We search among 13 crystals of space group Imm2 that contain oxygen for one with a density of 10.240 g/cm³. A difference of 0.200 g/cm³ is allowed. Each candidate is calculated in turn with PET-OMat-S in UPET 0.3.1.

Each candidate's mean atomic mass is known in advance. It is listed below.

| candidate | mean atomic mass (u) |
|---|---|
| TiTa2VO8 | 49 |
| BaSrTi2O6 | 42 |
| TiVO4 | 27 |
| Hf3SiO4 | 78 |
| Zr2Pb4Sb2O13 | 70 |
| Ta2NbMnO8 | 53 |
| ZrSiO4 | 31 |
| CaHfAl2O6 | 37 |
| SrHfAl2O6 | 42 |
| Ti3SiO4 | 29 |
| Hf2SiSnO8 | 53 |
| Zr3SiO4 | 46 |
| TaNbAl2O8 | 38 |

Earlier results hold a useful hint for crystals of space group Imm2 that contain oxygen. Those with a higher mean atomic mass tend to have a higher density. So the mean atomic mass guides the search.

1. Our first choice is ZrSiO4. The calculated density is 2.089 g/cm³.
2. This is too low. So we pick a crystal with a higher mean atomic mass: Zr2Pb4Sb2O13, with 70 u. It gives 7.717 g/cm³.
3. This lies below the target. So we move to a higher mean atomic mass. Hf3SiO4 has 78 u and gives 10.226 g/cm³.

It is within the tolerance, so the search ends with this crystal.